Screening crystals of two elements for a chosen Young's modulus

Among 11 crystals of two elements, I searched for one with a Young's modulus within 7.00 GPa of 34.53 GPa, calculating the candidates one at a time with GFN1-xTB in tblite. Earlier calculations give the mean nearest-neighbour distance of all candidates, as listed below.

```
candidate    structure  mean nearest-neighbour distance (Å)
BeSe         NiAs type                                 2.47
VC           rock salt                                 2.06
CuBr       zinc blende                                 2.52
RuO2              Pa-3                                 2.00
AlAs       zinc blende                                 2.41
Si7Sn             Amm2                                 2.43
BeTe          wurtzite                                 2.40
BeSe       zinc blende                                 2.23
MoSe3             Cmcm                                 2.39
CuCl       zinc blende                                 2.38
Ge11Pb            P3m1                                 2.52
```

For crystals of two elements, earlier results indicate that a larger mean nearest-neighbour distance mostly goes with a smaller value of Young's modulus, and I chose the candidates with this in mind.

1. My first calculation was for AlAs. The result is 72.47 GPa.
2. The result lies above the target, so the next candidate was BeSe (NiAs type), with a larger mean nearest-neighbour distance of 2.47 Å. Its result is 110.94 GPa.
3. The rule of thumb failed for BeSe (NiAs type), whose result moved away from the target. The mean nearest-neighbour distance is not the only factor, so I went on with the search. Since the result is too high, the next candidate has a larger mean nearest-neighbour distance. I chose CuBr (2.52 Å), which gives 32.68 GPa.

This crystal is the one I was looking for.